The strain along [001] under uniaxial stress at which the mean nearest-neighbour distance of Ge (diamond) reaches 2.464 Å, within 0.001 Å, is sought by calculations with rSCAN in GPAW 26.7.0. The available settings are limited to -1, 0, +1 and +2 %.

The initial calculation is performed at 0 % and yields 2.460 Å.

Because stretching a crystal usually moves its atoms apart, and the value so far is too low, the search was moved to +1 %. A value of 2.464 Å was found.

This lies within the tolerance of the target, and the search is stopped here.